At which pressure does the volume per atom of ZnHgSe2 (P3m1) reach 24.34 Å³, within 0.08 Å³? Calculations with PBEsol in SIESTA answer this. Calculations are available only at the following settings: 0, 1.5, 3 and 4.5 GPa.

A first run at 0 GPa yields 25.45 Å³.

The value so far is too high. Since pressure lowers the volume per atom, the next setting should lie on the side this indicates, so we try 3 GPa. It gives 24.34 Å³. This is within the tolerance of the target, so the search ends here.